## Selection of a crystal with a required band gap from crystals of three elements

From a set of 11 crystals of three elements, a crystal with a band gap of 1.466 eV (tolerance 0.100 eV) is sought. The calculations are carried out with G0W0@PBE in VASP, for one candidate at a time. All structures used here were previously relaxed with PBE.

For all candidates, the mean atomic mass is available in advance, as shown below.

| candidate | structure | mean atomic mass (u) |
|---|---|---|
| HfGeO3 | Amm2 | 59.82 |
| Sn2CO6 | C2 | 38.38 |
| Na3Li3Sb2 | P3m1 | 41.66 |
| Si4GeC5 | P3m1 | 24.50 |
| AlB3N4 | P3m1 | 14.43 |
| MgZnTe2 | P3m1 | 86.22 |
| BaLiBi | P-6m2 | 117.75 |
| GePN3 | Amm2 | 29.12 |
| ZnCdTe2 | P3m1 | 108.25 |
| BaSb2O6 | P-31m | 52.98 |
| ScAl3O6 | P-3m1 | 22.19 |

In earlier results for crystals of three elements, those with a higher mean atomic mass have, for the most part, a smaller band gap. The selection of candidates takes this into account.

The initial calculation, for Si4GeC5, returns 2.276 eV. With the value too high, Na3Li3Sb2 is chosen next for its higher mean atomic mass of 41.66 u. The calculation returns 1.522 eV. This is close enough to the target of 1.466 eV, and the search concludes with this crystal after two runs.